Using PBE in VASP, I searched 10 crystals that contain indium for a band gap of 0.85 eV, within 0.09 eV, one calculation at a time. The geometries were relaxed beforehand, using LDA.

For every candidate, the mean atomic mass is already known:

```json
[
  {"candidate": "InAlSb2", "structure": "F-43m", "mean atomic mass (u)": 96},
  {"candidate": "In2AsP", "structure": "P3m1", "mean atomic mass (u)": 84},
  {"candidate": "YScInN3", "structure": "C2/m", "mean atomic mass (u)": 48},
  {"candidate": "InMo3Te3", "structure": "P6_3/m", "mean atomic mass (u)": 112},
  {"candidate": "GaInSb2", "structure": "R3m", "mean atomic mass (u)": 107},
  {"candidate": "Sc2AlInO6", "structure": "R3", "mean atomic mass (u)": 33},
  {"candidate": "Sc2AlGaIn2N6", "structure": "C2", "mean atomic mass (u)": 42},
  {"candidate": "InP", "structure": "wurtzite", "mean atomic mass (u)": 73},
  {"candidate": "AlGa2InSb4", "structure": "Pm", "mean atomic mass (u)": 96},
  {"candidate": "Al4InBN6", "structure": "P3m1", "mean atomic mass (u)": 26}
]
```

In earlier results for crystals that contain indium, a higher mean atomic mass is mostly paired with a smaller band gap. I used that pattern to decide which candidate to try.

The first candidate is InAlSb2, and its band gap comes out as 0.72 eV. The result is below the target, so I picked In2AsP, whose mean atomic mass is lower at 84 u. It gives 0.21 eV. Against the rule of thumb, the result for In2AsP drifted away from the target. The mean atomic mass alone does not decide, and I went on. Since the value is too low, I chose InP, with a mean atomic mass of 73 u, which is lower. The result is 0.91 eV. This is the crystal I was looking for, and the search ends after three runs.